This part looks for a crystal among 8 crystals of space group Pmm2 that contain tin whose mean nearest-neighbour distance is 2.99 Å, with a tolerance of 0.03 Å. Candidates are calculated one after the other with PBEsol, using VASP. The table below lists the known mean atomic mass for each of the candidates.

| candidate | mean atomic mass (u) |
|---|---|
| TaSiSnC | 85 |
| Sr2TiSnO6 | 44 |
| In3Ag5Sn4 | 113 |
| Ba2TiSnO6 | 54 |
| AgPd2Sn | 110 |
| Ni3CuAg2Sn2 | 87 |
| Cu3Ag3SnP | 83 |
| Ca2TiSnO6 | 34 |

The choice of candidates was guided by a trend seen in earlier results for crystals of space group Pmm2 that contain tin: those with a higher mean atomic mass mostly have a larger mean nearest-neighbour distance. Starting with Ca2TiSnO6, the mean nearest-neighbour distance comes out as 2.01 Å. This is too low, so the next candidate has a higher mean atomic mass: In3Ag5Sn4, with 113 u. It gives 3.01 Å. Since this lies within the tolerance, this crystal is the one being searched for.